This search concerns NaAgB2Se4 (I422). We want the pressure at which its density is 5.561 g/cm³, within 0.040 g/cm³. All runs use PET-OMAD-S in UPET. Pick the setting from this list: 0, 2, 4 and 8 GPa. Other values cannot be run.

At 4 GPa, the first run gives 5.760 g/cm³. The value so far is too high. Since pressure raises the density, we move to 2 GPa. It gives 5.584 g/cm³. The result is within the tolerance. The search is done.